The minimum direct gap of ZrPtGe (half-Heusler) is calculated at several values of pressure with G0W0@PBE in ABINIT, until it reaches 2.36 eV to within 0.01 eV. The crystal structures were relaxed beforehand with PBEsol. The settings open to calculation are limited to 0, 2, 4 and 6 GPa.

The first run, at 6 GPa, gives 2.60 eV.

A value above the target from the first run, taken at an end of the range, leaves only one direction open. Next in that direction is 2 GPa, with a result of 2.48 eV.

Continuing in the same direction, the next run at 0 GPa gives 2.36 eV.

This lies within the tolerance, so the search ends here.